### Matching a target ionisation energy within a set of films that contain lithium

Sought: which of 10 films that contain lithium has an ionisation energy of 6.8 eV, within 0.1 eV. The ionisation energy is calculated with PBE in Quantum ESPRESSO, one candidate at a time. Relaxation of the structures was done earlier, with PBEsol, a different method.

Known band gap of the candidates, from previous calculations:

| candidate | crystal structure | film | band gap (eV) |
|---|---|---|---|
| LiSbTe2(10-10) | P-3m1 | 14.8 Å | 0.8 |
| LiC(010) | Immm | 12.0 Å | 2.7 |
| NaLiAsPN4(100) | I-4 | 12.4 Å | 1.2 |
| LiAgCl2(10-10) | R-3m | 5.4 Å | 2.6 |
| LiAlO2(001) | P4_12_12 | 7.8 Å | 3.8 |
| Li3P(10-10) | P6_3/mmc | 14.6 Å | 0.4 |
| RbLiS(100) | P4/nmm | 13.1 Å | 2.3 |
| LiMgN(001) | Pnma | 12.5 Å | 0.5 |
| LiCl(001) | rock salt | 7.7 Å | 5.8 |
| LiYS2(11-20) | R-3m | 7.7 Å | 2.2 |

Earlier results for films that contain lithium show that those with a larger band gap mostly have a higher ionisation energy. This was used to guide the choice. A first calculation, for LiAgCl2(10-10), gives 6.0 eV. Too low. Next comes LiAlO2(001), whose band gap is larger (3.8 eV). Result: 6.3 eV. A straight line through the last two results puts the target at a band gap of about 5.8 eV. Of those left, LiCl(001) comes nearest (5.8 eV) and gives 7.0 eV. No crystal was found after three runs. A band gap between 3.8 eV and 5.8 eV is indicated by the results and by the rule that guided the search. No untried candidate lies in this interval. The nearest value obtained was 7.0 eV, for LiCl(001).